Calculations with MACE-MPA-0 in MACE 0.3.16 are used, one candidate at a time, to find which of 13 crystals that contain nitrogen reaches an elastic constant C44 of 73.60 GPa, allowing 5.00 GPa. The table below lists the formation energy for each candidate, taken from earlier calculations.

| candidate | structure | formation energy (eV/atom) |
|---|---|---|
| Ti8Al2C3N3 | P-3m1 | -1.1732 |
| Zr2HfVN4 | P4mm | -1.5504 |
| Nb4VN5 | I4/mmm | -0.9384 |
| Zr2HfCrN4 | P4mm | -1.4160 |
| Li6I3N | P-3m1 | -0.9159 |
| NbRuN2 | P-6 | -0.3512 |
| In6P5N | P31m | -0.1456 |
| Zr2TiMo2N5 | R-3m | -1.1036 |
| NbAlN | P31m | -0.6479 |
| Y2AlGa2N5 | R-3m | -0.8044 |
| Hf5NbC2N4 | P-3m1 | -1.4844 |
| AlBPN | P3m1 | -0.7114 |
| Mn2Ni3Pd3N2 | P4mm | 0.0633 |

Among crystals that contain nitrogen, a higher formation energy has generally gone together with a lower elastic constant C44 in earlier results, which helps to decide which candidate to try.

The crystal Zr2HfCrN4 comes first, and its elastic constant C44 turns out to be 87.25 GPa. Since the result lies above the target, the next candidate should have a higher formation energy. The crystal Ti8Al2C3N3, with -1.1732 eV/atom, gives 132.63 GPa. The rule of thumb fails for Ti8Al2C3N3, whose result lies further from the target than before. Evidently the formation energy is not the only factor, and the search proceeds. As the result is too high, the search moves to a higher formation energy and takes NbAlN (-0.6479 eV/atom), which comes out at 69.09 GPa. The value is close enough to the target of 73.60 GPa, so the search ends with this crystal.